At which strain along [010] under uniaxial stress does Li2CoGeO4 (P2/m) have a mean nearest-neighbour distance of 2.001 Å? Tolerance 0.001 Å. Runs use PBE in VASP 6.6.1. We can compute at -1, 0, +1 and +2 % and at no other settings.

Started at −1 %. Result: 1.996 Å.

The result is too low. From physics, stretching a crystal usually moves its atoms apart. So the search goes to 0 %. It gives 2.001 Å. That is within the tolerance. We stop here.